We seek the strain along [001] under uniaxial stress at which BaSrZr2O6 (Imm2) has a mean nearest-neighbour distance of 2.245 Å. A deviation of 0.001 Å is accepted. The mean nearest-neighbour distance is calculated with rigid-ion Morse, using LAMMPS. Only the settings -1.2, 0, +1.2 and +2.4 % can be computed. Values between them are not available.

The first setting is 0 %. It gives 2.228 Å. The current value is too low. We recall that stretching a crystal usually moves its atoms apart. This points to +2.4 % as the next setting, and the calculation gives 2.245 Å. The target is reached at +2.4 %, with 2.245 Å. In total, two runs were needed.